We looked for a crystal among 9 sheets that contain tellurium whose ionisation energy is 6.4 eV, within 0.1 eV, calculating one candidate at a time using r2SCAN+D4 in VASP 6.6.1. The crystal structures were relaxed beforehand with r2SCAN+D3(BJ), a different method from the one used for the values here. The table lists the band gap of the candidates, as obtained in earlier calculations.

```
candidate,form,band gap (eV)
BiSbTe2Se,single layer,0.952
TeSeO6,2 layers,3.009
BiSbTe3,2 layers,0.727
BiSbTeSe2,2 layers,0.924
In2Te5,2 layers,1.188
BiSb5Te9,2 layers,0.656
Bi2TeSe2,3 layers,1.053
Sb4Te3Se3,single layer,0.782
InTeI,single layer,2.357
```

Earlier results for sheets that contain tellurium show that those with a larger band gap mostly have a higher ionisation energy. This guides the choice of the next candidate.

1. First in line is BiSbTe3. Its ionisation energy is 5.0 eV.
2. Below the target, so the search turns to a larger band gap. For Bi2TeSe2, with a band gap of 1.053 eV, the result is 5.8 eV.
3. Drawing a straight line through the two most recent results gives a band gap of roughly 1.298 eV. Among those left, In2Te5 (1.188 eV) is nearest, and its result is 5.2 eV.
4. Contrary to the rule of thumb, In2Te5 took the value further from the target. The band gap is evidently not the only factor, so the search carries on. Since the value is too low, the next candidate should have a larger band gap. That is InTeI, at 2.357 eV, and it yields 6.4 eV.

That matches the target of 6.4 eV, and the search ends with this crystal.